### Finding the biaxial strain in the (0001) plane that gives Hf5NbC3N3 (P3m1) a chosen mean nearest-neighbour distance

The aim is to find the biaxial strain in the (0001) plane at which Hf5NbC3N3 (P3m1) has a mean nearest-neighbour distance of 2.2738 Å, within 0.0005 Å. The runs were made with CHGNet 0.3.0 in the chgnet package. The choice is limited to -0.5, 0, +0.5 and +1 %, since these are the only settings at which runs can be made.

At 0 %, the first run yields 2.2705 Å. Here the value is too low, and stretching a crystal usually moves its atoms apart. This points to +0.5 % as the next setting, which yields 2.2739 Å.

This meets the target of 2.2738 Å within the tolerance, and no further runs are needed. An interpolation between the runs places the exact value of 2.2738 Å at about +0.485 %.